### Step by step: choosing the strain along [111] under uniaxial stress for a wanted volume per atom in Ga3AlN4 (P-43m)

Using rSCAN in GPAW, we will search for the strain along [111] under uniaxial stress at which the volume per atom of Ga3AlN4 (P-43m) comes to 11.29 Å³, allowing a deviation of 0.01 Å³. For this question, the allowed settings are -1, -0.5, 0, +0.5 and +1 %. A run at any other setting is not possible.

As a first run, we take 0 %. This gives 11.36 Å³. So far the value is too high. Since stretching a crystal usually gives it more volume, the next setting should lie on the side this points to, so we try −1 %. It gives 11.29 Å³. Since this lies within the tolerance, no further runs are needed.